Which of 12 crystals that contain arsenic has an effective electron mass of 0.295 mₑ, within 0.010 mₑ? We calculated the effective electron mass with LDA in FLEUR, one candidate at a time. Prior to these calculations, the geometries were relaxed with PBEsol.

As a starting point, the table below lists the minimum direct gap of each candidate as obtained in earlier calculations.

```
candidate   structure  minimum direct gap (eV)
Al3BAs2P2        P3m1                      0.6
Al4As3P          Amm2                      1.3
AlIn2AsP2       I-4m2                      0.7
BaCdAsF        P4/nmm                      0.8
NaLaMg4As4       P2/m                      0.9
BAs          wurtzite                      2.2
AlAs         wurtzite                      1.6
Ga3As2P          P3m1                      0.6
Na2MgZnAs2      P-4m2                      0.4
Al2AsP            R3m                      2.1
SrCaAsI          Pmm2                      0.9
Al6Sb3As2P       P3m1                      0.4
```

Among crystals that contain arsenic, a larger minimum direct gap has mostly been found together with a larger effective electron mass in earlier results, and the selection of candidates was guided accordingly. The first candidate, Al2AsP, gives an effective electron mass of 0.315 mₑ. To lower the result, we selected a crystal with a smaller minimum direct gap: AlAs, at 1.6 eV. Its calculation yields 0.298 mₑ. This agrees with the target of 0.295 mₑ within the tolerance, so this crystal is the one sought, identified after two runs.